Which of these 9 sheets that contain indium has an electron affinity of 6.0 eV, within 0.1 eV? We calculate the electron affinity with PBE in SIESTA, one candidate at a time. Before starting, it helps to look at what is already known. The mean nearest-neighbour distance of each candidate has been calculated before and is given below.

| candidate | mean nearest-neighbour distance (Å) |
|---|---|
| InCl | 2.8929 |
| InClO | 2.3224 |
| InBr | 3.0536 |
| GaIn3Te4 | 2.7772 |
| In2Se3 | 2.7575 |
| InI | 3.2636 |
| NbInS4 | 2.5096 |
| TaInP2Br2 | 2.5642 |
| GaInSeS | 2.5510 |

Among sheets that contain indium, a larger mean nearest-neighbour distance has mostly gone with a smaller electron affinity in earlier results. This tells us where to look first. We start with In2Se3. Its electron affinity is 5.7 eV. The result is below the target, so the next candidate should have a smaller mean nearest-neighbour distance. We take TaInP2Br2, whose mean nearest-neighbour distance is 2.5642 Å, and get 5.4 eV. With TaInP2Br2, the result moved away from the target although the mean nearest-neighbour distance pointed the other way. We take this into account and go on. Since we are below the target, we move to a smaller mean nearest-neighbour distance. The candidate is NbInS4 (2.5096 Å), and it gives 6.0 eV. This result agrees with 6.0 eV within the tolerance, and the search ends with this crystal after three runs.